The question was which of 10 films that contain silicon had a work function of 4.61 eV, within 0.04 eV. I calculated the work function for one candidate at a time with PBE in Quantum ESPRESSO 7.5. For each candidate, the mean nearest-neighbour distance from earlier calculations is shown in the table.

```
candidate,crystal structure,film,mean nearest-neighbour distance (Å)
MoSi2C3(010),Imm2,4.8 Å,1.825
TiTaSi3Ge(100),C2,8.5 Å,2.545
ZrSiC2(010),Pmc2_1,12.5 Å,1.961
Ta2NbSi3Ge3(001),C2,20.1 Å,2.611
MoSi(001),P2_13,4.9 Å,2.468
ZrPtSi2(100),Pmn2_1,4.1 Å,2.518
TiSi(010),Cmmm,8.4 Å,2.641
NiMoSi(110),half-Heusler,7.9 Å,2.384
Ti2SiGe(100),C2/m,4.4 Å,2.634
WMoSi4(010),–,"8 Å, Si at the surface",2.540
```

For films that contain silicon, a larger mean nearest-neighbour distance had mostly gone with a smaller work function in earlier results. I chose candidates with that in mind. First I calculated WMoSi4(010). Its work function was 4.43 eV. The result was below the target, so the next candidate needed a smaller mean nearest-neighbour distance. I chose MoSi(001) (2.468 Å), which gave 4.61 eV. Since that was close enough to 4.61 eV, this crystal was the one sought.